## Determination of the thickness of a film with (11-20) faces at which Ga3AlAs4 (P3m1) attains a target ionisation energy

We searched for the thickness of a film with (11-20) faces that brought the ionisation energy of Ga3AlAs4 (P3m1) to 5.76 eV, within 0.02 eV, using HSE06@PBE calculations performed with GPAW. Structural relaxation had been carried out beforehand with r2SCAN, and those structures were used without change. The grid of settings comprised 4, 6, 8 and 10 Å only.

At 4 Å, the initial calculation yielded 5.98 eV.

A value that was too high came from the first run, which used an extreme setting. The remaining settings all lay on one side, so 6 Å was taken next, with a result of 5.76 eV. The value was within the tolerance, and the search was complete after two runs.